Calculations with PBE0@PBE in GPAW 26.7.0 were used to determine at which number of layers the band gap of MoTe2 (R3m) comes to 2.04 eV, within 0.02 eV. Each structure entered these calculations after a prior relaxation with rVV10. Runs are available at 1, 2, 3 and 4 layers and at no other settings, which means the setting in question can only be one of these.

The first run, at 4 layers, gives 1.84 eV.

The first run sat at one end of the available settings, and its value came out too low. That left settings on one side only, so the search moved to 2 layers, which gave 2.03 eV.

This satisfies the tolerance, and the search is complete.